### Search among crystals that contain lanthanum for a target elastic constant C11

We have been working through 12 crystals that contain lanthanum to find one with an elastic constant C11 of 189.9 GPa, within 8.0 GPa, by calculating the elastic constant C11 of each candidate in turn with SevenNet-l3i5 in SevenNet 0.13.0. Earlier calculations have already given the formation energy for every candidate, and these values are collected in the following table.

| candidate | formation energy (eV/atom) |
|---|---|
| LaCeTa2S2 (P4mm) | -0.75 |
| LaGa2BiO6 (P4/mmm) | -1.97 |
| LaN (rock salt) | -1.37 |
| LaAl2Pb2 (P-3m1) | -0.10 |
| La3SnO (Pm-3m) | -1.55 |
| LiLaTi2O6 (P4/mmm) | -3.01 |
| LaMg7 (P4/mmm) | -0.02 |
| LaAl2Ga2 (P-3m1) | -0.38 |
| LaLuAl2O6 (P-3m1) | -3.18 |
| LaTiAl2O6 (P-3m1) | -2.89 |
| La2ZrS2N2 (P-6m2) | -1.43 |
| Ca2LaRuO6 (R-3) | -2.37 |

The selection was guided by the trend seen earlier for crystals that contain lanthanum, in which a higher formation energy mostly comes with a lower elastic constant C11.

1. We began with LaN and obtained an elastic constant C11 of 162.4 GPa.
2. With the value below the target, we moved to La3SnO, whose formation energy of -1.55 eV/atom is lower, and found 86.4 GPa.
3. With La3SnO, the result moved away from the target instead of toward it, a reminder that the formation energy does not decide everything. The search continued. Since the value lay below the target, the next candidate was LaTiAl2O6, which has a lower formation energy of -2.89 eV/atom, and its calculation returned 195.0 GPa.

That matches the target of 189.9 GPa, and the search was complete.